### Finding the strain along [110] under uniaxial stress that gives GaAlN2 (P4/mmm) the wanted minimum direct gap

We look for the strain along [110] under uniaxial stress at which GaAlN2 (P4/mmm) has a minimum direct gap of 2.231 eV, within 0.010 eV, and run PBEsol calculations in Quantum ESPRESSO 7.5 to find it. We pick the answer from -1.5, -0.75, 0, +0.75 and +1.5 %, because those are the only settings we can run.

At 0 %, the first calculation yields 2.202 eV. The value is too low. With only one run we cannot tell the direction, so a second run at +1.5 % follows and gives 2.000 eV. The last step moves the result in the wrong direction. We turn back to -0.75 % and get 2.229 eV. This lies within the tolerance, so the search stops here after three runs.